The task is to find the biaxial strain in the (001) plane at which the mean nearest-neighbour distance of BaYCuAgO5 (P4mm) reaches 2.156 Å, within 0.001 Å. Each run is a PBE calculation in VASP. Runs are available only at the following settings: -1, -0.5, 0, +0.5 and +1 %.

The search starts at +0.5 %, where the result is 2.165 Å. −0.5 % is chosen next because the value is too high and stretching a crystal usually moves its atoms apart. The calculation returns 2.156 Å. This is within the tolerance of the target, and the search ends after two runs.